At which share of Cd replaced by Hg does the band gap of ZnCd4Te5 (Cm) reach 1.442 eV, within 0.080 eV? We answer this with calculations using mBJ in VASP 6.6.1. The structures used here are not relaxed with the same method. They were relaxed earlier with PBEsol. Runs can be done at 0, 25, 62.5, 87.5 and 100 %, and at no other setting.

The first setting tried is 100 %, which gives 0.394 eV.
The result of the first run, made at the edge of the range of settings, was below the target. This leaves settings on one side only. Of these, 62.5 % is run next, with the result 0.889 eV.
The linear estimate from the last two runs is about 21 %. At 25 %, the nearest available setting, the result is 1.462 eV.
This lies within the tolerance around the target, and the search is complete after three runs.